# Tuning the longitudinal speed of sound of AlN (wurtzite) by varying the biaxial strain in the (0001) plane

Runs with PBEsol in Quantum ESPRESSO were used to locate the biaxial strain in the (0001) plane at which the longitudinal speed of sound of AlN (wurtzite) equals 10.80 km/s to within 0.03 km/s. We can run the calculations at -2, -1, 0, +1 and +2 % and at no other setting.

The first run, at 0 %, gives 10.55 km/s. This falls short of the target. A second run at −1 % is needed to see which way to move, and it gives 10.65 km/s. Linearly, the last two runs point to about −2.5 %. The nearest setting is −2 %, and the calculation there gives 10.78 km/s. The value is acceptably close to 10.80 km/s, so no further runs are needed.